Which pressure gives H3C4S2NO (P-1) a volume per atom of 12.16 Å³, within 0.10 Å³? We find out by calculation with r2SCAN+D3(BJ) in the unnamed code. Only the settings 0, 2, 4 and 6 GPa are open to us.

The starting point is 6 GPa. There the value is 9.82 Å³. At this point the value is too low. A known fact helps here: pressure lowers the volume per atom. It points the search toward 4 GPa. The value for 4 GPa is 10.28 Å³. The last step helped but fell short. Going on to 0 GPa gives 12.22 Å³. This falls within the tolerance. No further runs are needed. Exactly 12.16 Å³ would correspond to about 0.12 GPa, interpolated between the runs.